Among 11 crystals of space group Pm, the aim is one with a band gap of 4.4 eV, give or take 0.1 eV. The band gap is calculated with HSE06@PBE in GPAW 26.7.0 for one candidate after another. The atoms sit where a prior relaxation with r2SCAN placed them. For every candidate, the mean atomic mass is known in advance, as follows.

```
candidate       mean atomic mass (u)
Cd6TeSe3S2                     91.92
HfSi5N8                        30.78
Al5InSbAs5                     62.18
CsKGe2Br6                      79.67
Zr2As3PS12                     45.72
Si3Ge2PbN8                     39.20
LaLuY2O6                       58.77
AlGa7As8                       69.65
Al4Ga2As3P3                    47.09
Mg3ZnCd4Te5Se3                 91.43
Mg3Zn5Te8                      88.79
```

Guided by earlier results for crystals of space group Pm, the search relies on the finding that those with a higher mean atomic mass mostly show a smaller band gap.

The search starts with AlGa7As8, which gives 1.3 eV. Below the target, then. Next in line is Si3Ge2PbN8, chosen for its lower mean atomic mass of 39.20 u, and it gives 2.8 eV. To bring the value up, a crystal with a lower mean atomic mass is chosen: HfSi5N8, at 30.78 u. It gives 4.3 eV. This crystal fits, and the search ends here.